A crystal with a set effective hole mass among crystals of space group P2_1/c

Which of 12 crystals of space group P2_1/c has an effective hole mass of 0.421 mₑ, within 0.100 mₑ? Effective hole mass is calculated one candidate at a time with PBE in SIESTA.

Each candidate already has a calculated band gap, listed below.

<table>
<tr><th>candidate</th><th>band gap (eV)</th></tr>
<tr><td>RuOsP4</td><td>0.678</td></tr>
<tr><td>BaPO3</td><td>5.274</td></tr>
<tr><td>KAuO2</td><td>0.758</td></tr>
<tr><td>SrMgO4</td><td>2.425</td></tr>
<tr><td>HfSiO4</td><td>2.990</td></tr>
<tr><td>HfSe2O6</td><td>4.047</td></tr>
<tr><td>PbS2O5</td><td>3.315</td></tr>
<tr><td>BaSnO2</td><td>1.746</td></tr>
<tr><td>MgGeN2</td><td>2.130</td></tr>
<tr><td>LaCuS2</td><td>1.324</td></tr>
<tr><td>Na2TaSbO6</td><td>2.534</td></tr>
<tr><td>ScTaO4</td><td>3.639</td></tr>
</table>

For crystals of space group P2_1/c, earlier results link a larger band gap mostly to a larger effective hole mass, which guides the next choice. Beginning with MgGeN2, the result is 0.865 mₑ. The result is too high, so BaSnO2 follows, its band gap smaller at 1.746 eV. Result 0.817 mₑ. This is too high, so a crystal with a smaller band gap is taken next: KAuO2, whose band gap is 0.758 eV. It gives 1.492 mₑ. Contrary to the guide, KAuO2 is further off. Band gap alone does not set the result. Continuing. To bring the result down, RuOsP4 was tried, having a smaller band gap of 0.678 eV. It gives 0.410 mₑ. 0.410 mₑ for RuOsP4 meets the target of 0.421 mₑ, after four runs.